## Finding the biaxial strain in the (001) plane that gives BaTiO3 (cubic perovskite) a desired density

At which biaxial strain in the (001) plane does the density of BaTiO3 (cubic perovskite) come to 5.79 g/cm³, within 0.01 g/cm³? We settle this by calculations with MACE-MPA-0 in MACE. Calculations are available only at the following settings: -0.8, 0, +0.8 and +1.6 %.

Starting at 0 %, the result is 5.91 g/cm³.

With the result too high, we can rely on a simple physical fact: stretching a crystal usually lowers its density. The setting that this suggests next is +0.8 %, and it gives 5.85 g/cm³.

A linear estimate from the last two points puts the target near +1.60 %, so we run at +1.6 %, the closest setting, and obtain 5.80 g/cm³.

Since this agrees with 5.79 g/cm³ within the tolerance, the search is complete after three runs.

The table below lists every run described above, in the order in which it was carried out.

| strain (%) | density (g/cm³) |
|---|---|
| 0 | 5.91 |
| 0.8 | 5.85 |
| 1.6 | 5.80 |